# Searching films with (010) faces for a target ionisation energy

The goal is an ionisation energy of 5.449 eV, within 0.090 eV, among 14 films with (010) faces. We calculate candidates one by one with MS2 in VASP 6.6.1. We relax the crystal structures with PBEsol before these calculations.

The following table gives the band gap of the candidates, taken from earlier calculations.

```
candidate           crystal structure                     film  band gap (eV)
Al6SbAs3P2(010)                    Cm                   18.1 Å           0.96
SnS(010)                         Pnma                    8.0 Å           1.20
GePbSeS(010)                   Pmn2_1                   11.5 Å           0.77
SnSiO4(010)                      Cmmm                   12.9 Å           1.78
KCSN(010)                           –   13 Å, S at the surface           4.61
ScInCu2O4(010)                   C2/m                    8.1 Å           0.76
K4C4S3N4O(010)                      –   13 Å, O at the surface           4.78
Al2GaIn3As3P3(010)                 Cm                   12.3 Å           1.35
MgZn2SnO4(010)                      –  11 Å, Sn at the surface           2.07
B4PN3(010)                         Cm                    4.1 Å           1.95
Al2In3As4N(010)                   R3m                    8.1 Å           0.92
Li2MnO2F(010)                      Cc                   13.1 Å           0.62
Sb4Te5Se(010)                    C2/m                    8.5 Å           0.69
MgZnO2(010)                         –  11 Å, Mg at the surface           1.80
```

For films with (010) faces, earlier results link a larger band gap to a higher ionisation energy in most cases, and we pick candidates accordingly.

We start with B4PN3(010), which gives 6.258 eV.

Since the value is too high, we try GePbSeS(010), which has a smaller band gap (0.77 eV). It gives 3.555 eV.

From the last two points, a straight line gave about 1.60 eV for the band gap at the target. SnSiO4(010), with 1.78 eV, was nearest among those left and gave 7.442 eV.

A straight line through the last two results puts the target at a band gap of about 1.26 eV. Of the crystals left, SnS(010) comes nearest, with 1.20 eV. It gives 5.218 eV.

Fitting a straight line to the last two results gives about 1.26 eV for the band gap. The closest candidate left is Al2GaIn3As3P3(010) (1.35 eV), which yields 5.425 eV.

That makes this crystal the one we want, and we stop here.